Among 11 crystals that contain boron, we want one whose Young's modulus comes to 531.01 GPa, within 10.00 GPa. The calculations use PET-OMat-S in UPET 0.3.1, one candidate at a time.

Earlier calculations give us the formation energy of every candidate, listed here:

| candidate | structure | formation energy (eV/atom) |
|---|---|---|
| InBSbN | P3m1 | 0.15 |
| B3P2N | P3m1 | -0.27 |
| B5P4N | Cm | -0.36 |
| Al8Si5B | R-3m | 0.26 |
| CrFeB | Fmmm | -0.32 |
| Al3BAsP3 | Pmm2 | -0.34 |
| CoNiB2 | Pmn2_1 | -0.31 |
| ScAlB2N4 | Pm | -1.05 |
| In4BSb5 | Cm | 0.09 |
| HfTaB4 | Immm | -0.85 |
| Ga2InB3N6 | P3m1 | -0.23 |

Earlier results for crystals that contain boron show that those with a higher formation energy mostly have a lower Young's modulus. We use this to guide our choice.

Our first candidate, B5P4N, gives 322.46 GPa. Since the result is too low, the next candidate should have a lower formation energy. We take HfTaB4 (-0.85 eV/atom) and get 532.63 GPa. This crystal matches the target of 531.01 GPa, so we are done after two runs.